The aim is to find the share of Se replaced by O at which Sn3Se4S2 (single layer) has a band gap of 3.34 eV, within 0.10 eV. Method: r2SCAN+D3(BJ) in VASP. Runs are possible only at the following settings: 0, 25, 50, 75 and 100 %.

The first run, at 50 %, gives 2.00 eV. Too low. One point gives no direction, so the next run is at 100 %, with 3.39 eV. The result lies within the tolerance, so no further run is needed. Interpolation puts the exact value of 3.34 eV at about 98.2 %.